We sought the strain along [111] under uniaxial stress at which the birefringence of AlN (zinc blende) reaches 0.0073, within 0.0009. The birefringence was calculated with PBE+D4 in VASP. Only -0.75, 0, +0.75 and +1.5 % are available as settings for the runs.

The first run, at 0 %, gives 0.0000. The value is too low, and one run does not show which way to go. A run at +1.5 % gives 0.0140.

The linear estimate is +0.78 %. The nearest setting we can use is +0.75 %. It gives 0.0070. This meets the target within the tolerance. The search required three runs.